Which strain along [010] under uniaxial stress gives Sc2GeTe2S2 (Imm2) the wanted volume per atom

To find the strain along [010] under uniaxial stress that gives Sc2GeTe2S2 (Imm2) a volume per atom of 23.865 Å³ within 0.020 Å³, I ran PBEsol calculations in the unnamed plane-wave code. The setup allows runs at -0.75, 0, +0.75 and +1.5 % and at no other settings.

I started at +0.75 %, which gives 24.146 Å³.

The value so far is too high. Since stretching a crystal usually gives it more volume, the next run was -0.75 %, which gave 23.856 Å³.

The result is within the tolerance. The search is finished after two runs.